Search among 12 crystals of space group P3m1 that contain sulfur for one with a band gap of 0.9 eV, with a tolerance of 0.1 eV. The band gap of each candidate is calculated in turn, with PBE in SIESTA. From earlier runs, the formation energy of each candidate is as follows.

| candidate | formation energy (eV/atom) |
|---|---|
| CdHgSeS | -0.52 |
| ZrHfSnS6 | -0.97 |
| ZnCdHgS3 | -0.59 |
| ZnHgSeS | -0.57 |
| Zn6TeSeS4 | -0.74 |
| Zn3Cd3Se2S4 | -0.72 |
| Cd3Hg5S8 | -0.56 |
| Mg2Cd2HgS5 | -0.98 |
| CoPd3Te2SeS | -0.16 |
| Mg5Cd3S8 | -1.21 |
| ZnBeS2 | -0.85 |
| GaAuS2 | -0.25 |

Previous data on crystals of space group P3m1 that contain sulfur link a higher formation energy to a smaller band gap in most cases, and that steers which candidate comes next.

1. Starting with CoPd3Te2SeS, the result is 0.0 eV.
2. Since this falls short, a candidate with a lower formation energy is chosen: CdHgSeS (-0.52 eV/atom), which returns 0.1 eV.
3. The result lies below the target, so the search moves to a lower formation energy. Zn6TeSeS4, at -0.74 eV/atom, gives 0.3 eV.
4. Too low. Next is ZrHfSnS6, which has a lower formation energy (-0.97 eV/atom), giving 0.0 eV.
5. ZrHfSnS6 moves the value away from the target, contrary to the rule of thumb. The formation energy alone does not decide the outcome, so the search continues. With the value too low, Mg5Cd3S8 comes next for its lower formation energy of -1.21 eV/atom, and it gives 1.9 eV.
6. The linear estimate from the last two results is a formation energy of about -1.08 eV/atom. Of the crystals left, Mg2Cd2HgS5, at -0.98 eV/atom, is nearest, and it gives 0.9 eV.

Close enough to 0.9 eV. This crystal is the one, found after six runs.